We want to find the biaxial strain in its plane that brings the mean nearest-neighbour distance of InTe (single layer) to 2.8347 Å, with a tolerance of 0.0020 Å, using PET-OMat-S calculations in UPET 0.3.1. We are restricted to the settings -2, -1, 0, +1 and +2 %, and no other runs can be performed.

At 0 %, the starting point, the result is 2.8507 Å. At this stage the value is too high. It is known that stretching a crystal usually moves its atoms apart, and so the setting -2 % should bring the value closer to the target. The run gives 2.8359 Å. The result is within the tolerance of the target, so we stop here, having made two runs.